A crystal with an electron affinity of 5.3 eV, within 0.2 eV, was searched for among 9 films with (110) faces. To this end, the electron affinity was computed with GPAW, using PBE+D3(BJ), for one candidate at a time. All calculations were performed on geometries previously relaxed with PBEsol. Earlier calculations provide the band gap for every candidate. These values are given below.

```
candidate     crystal structure             film  band gap (eV)
GeO2(110)                rutile           12.5 Å          1.378
Zn2GeO4(110)              I-42d           12.6 Å          2.061
BeSe(110)           zinc blende           10.9 Å          2.332
ZnBeO2(110)               I-42d            9.0 Å          2.779
GaCuSe2(110)              I-42d            5.9 Å          0.619
C(110)                  diamond  3.8 Å, H-capped          2.750
SiCO4(110)               C222_1            4.4 Å          6.592
AlCuTe2(110)              I-42d            8.5 Å          0.863
K2SiF6(110)               Fm-3m           11.5 Å          6.891
```

For films with (110) faces, earlier results indicate that the electron affinity is mostly smaller when the band gap is larger. This relation was applied in selecting the candidates.

The first candidate was GeO2(110), for which an electron affinity of 6.4 eV was obtained.

The result lay above the target. Accordingly, a candidate with a larger band gap was selected, namely C(110) (2.750 eV), which gave 1.1 eV.

A straight line through the last two results put the target at a band gap of about 1.663 eV. Of the candidates left, Zn2GeO4(110) came nearest, at 2.061 eV, and gave 5.4 eV.

This crystal is therefore the one that was sought, and the search was ended.